## Locating a required density of states near the Fermi level among crystals of space group P2_1/m

Among 8 crystals of space group P2_1/m, a crystal with a density of states near the Fermi level of 0.400 states/eV per atom, within 0.010 states/eV per atom, is sought. Candidates are calculated one after another with PBE, using VASP. The crystal structures had been relaxed with PBEsol beforehand. The candidates are listed below together with their mean atomic mass, which is known in advance.

| candidate | mean atomic mass (u) |
|---|---|
| TiIrSi2 | 74 |
| Pd2SiGe | 78 |
| PdPtGe2 | 112 |
| CoNiRu | 73 |
| PtIrSi2 | 111 |
| In2CuSn | 103 |
| Pt2SiGe | 123 |
| Ni2SiGe | 55 |

Earlier results show a trend for crystals of space group P2_1/m: those with a higher mean atomic mass mostly have a lower density of states near the Fermi level. Candidates are chosen with this in mind. Beginning with PtIrSi2, the calculation yields a density of states near the Fermi level of 0.130 states/eV per atom. As the value is too low, a candidate with a lower mean atomic mass is selected, namely In2CuSn, with 103 u. Its result is 0.395 states/eV per atom. With this result inside the tolerance, the search identifies this crystal as the one sought.